**A target ionisation energy and where to find it among films with (001) faces**

We want a crystal with an ionisation energy of 4.16 eV, give or take 0.20 eV, from a set of 13 films with (001) faces. Each candidate gets its own PBEsol calculation in VASP 6.6.1. For reference, the table below gives the band gap of the candidates, taken from earlier calculations.

```
candidate      crystal structure    film  band gap (eV)
CsCl(001)              rock salt   6.9 Å            4.7
ZrTiO4(001)               I4_1/a   5.2 Å            3.2
Na3PS4(001)                I-43m  17.3 Å            2.3
CdSe2O5(001)                C2/c  10.4 Å            3.1
Al2Si2O7(001)               C2/c   4.4 Å            3.8
KSbF6(001)                 Fm-3m   9.0 Å            5.4
BaSe(001)              rock salt   6.6 Å            2.0
LiGaO2(001)             P4_12_12   4.8 Å            2.6
NbGaO4(001)                 P2/c   7.4 Å            2.6
BaCeO3(001)                 Pnma  12.4 Å            2.1
K2MgH2F2(001)             I4/mmm   6.6 Å            3.4
NaReO4(001)               I4_1/a  11.5 Å            3.4
YN(001)                rock salt   4.9 Å            0.5
```

For films with (001) faces, the band gap and the ionisation energy have mostly risen together in earlier results. So we pick candidates with that in mind.

The first candidate is NaReO4(001). Its ionisation energy comes out at 8.01 eV. The last result sits above the target. Next comes BaSe(001), with its smaller band gap of 2.0 eV, and it gives 4.20 eV. This is the crystal we were looking for, so the search stops here.